## Search over biaxial strain in the (001) plane for a chosen mean nearest-neighbour distance of Zr3Ti3In2C2 (P-4m2)

MACE-MPA-0 calculations in MACE 0.3.16 are used to find the biaxial strain in the (001) plane at which Zr3Ti3In2C2 (P-4m2) has a mean nearest-neighbour distance of 2.370 Å, to within 0.001 Å. Only the settings 0, +0.75, +1.5 and +2.25 % are open for runs.

At 0 % the calculation gives 2.366 Å. Current value: too low. It is known that stretching a crystal usually moves its atoms apart. This points to +0.75 % as the next setting, and it gives 2.370 Å. This is within the tolerance, so the search ends.